We have 9 crystals that contain bismuth and want one with a volume per atom of 16.841 Å³, give or take 0.700 Å³. The volume per atom is calculated with AM05, using SIESTA, for one crystal at a time. For every candidate we already know the mean atomic mass, as the following table shows.

```
candidate    structure  mean atomic mass (u)
NaBiSeS            R3m                    86
TiAlBi2O6         Amm2                    59
Sr2Hf2Pb2Bi         Cc                   165
BaSrBi            Imm2                   145
Bi4As           I4/mmm                   182
Sc2RuBiO6           R3                    50
Al2Ni4BiSb          Pm                    77
NaLiBi2Te4       I-4m2                   120
RbBiO2            C2/c                    82
```

For crystals that contain bismuth, earlier results give a useful rule: the mean atomic mass and the volume per atom mostly rise together, so a higher mean atomic mass points to a larger volume per atom. We let this guide the search.

For RbBiO2, our first candidate, the calculation gives 21.770 Å³. Since we are above the target, we move to a lower mean atomic mass. The candidate is TiAlBi2O6 (59 u), and it gives 11.668 Å³. Fitting a straight line through the last two points, we aim for a mean atomic mass of about 71 u. That leads us to Al2Ni4BiSb (77 u), which gives 14.692 Å³. After three runs, the search ends without a match. The results so far, together with the rule that guided the search, place the wanted crystal at a mean atomic mass between 77 u and 82 u, but none of the untried candidates falls in that range. The closest result was that of Al2Ni4BiSb, at 14.692 Å³.